The aim is to find the pressure at which the minimum optical phonon frequency of TiAl3 (I4/mmm) reaches 225.9 cm⁻¹, within 1.0 cm⁻¹. This is determined from PBEsol calculations in the unnamed code. The available settings are limited to 0, 3, 6 and 9 GPa.

The search begins at 0 GPa, which gives 202.6 cm⁻¹. Starting from an extreme setting gave a value that is too low. That leaves settings on one side only, and the next run, with 3 GPa, gives 211.0 cm⁻¹. The linear estimate from the last two runs is about 8.3 GPa. The closest setting that can be run is 9 GPa, and it gives 225.9 cm⁻¹. With this result the target of 225.9 cm⁻¹ is met within the tolerance, after three runs in total.